## Finding the biaxial strain in the (001) plane that gives SiO2 (rutile) a target isotopically pure lattice thermal conductivity at 300 K

At which biaxial strain in the (001) plane does the isotopically pure lattice thermal conductivity at 300 K of SiO2 (rutile) reach 113 W/(m K), within 3 W/(m K)? Calculations with PBEsol in VASP answer this. Calculations are available only at the following settings: -2, -1, 0, +1 and +2 %.

A first calculation at 0 % yields 85 W/(m K).

Since the result is too low and one run cannot tell the direction, a second run follows at -2 %. It gives 111 W/(m K). Here the result meets the tolerance, and the search ends.